Finding the pressure that gives HfWCN (R3m) a chosen density

Calculations with PBE in VASP are used to answer one question: at which pressure does HfWCN (R3m) reach a density of 15.08 g/cm³, within 0.03 g/cm³? Not every setting can be computed. The runs are limited to 0, 5, 10 and 15 GPa.

At 0 GPa, the starting point, the value comes out as 14.40 g/cm³. Here the result is too low. Since pressure raises the density, we can tell where to look rather than guess. The next run uses 5 GPa, and it yields 14.63 g/cm³. From the last two points, a straight line predicts the target at roughly 14.8 GPa. At 15 GPa, the nearest available setting, we get 15.07 g/cm³. That is close enough to 15.08 g/cm³, and we can stop here.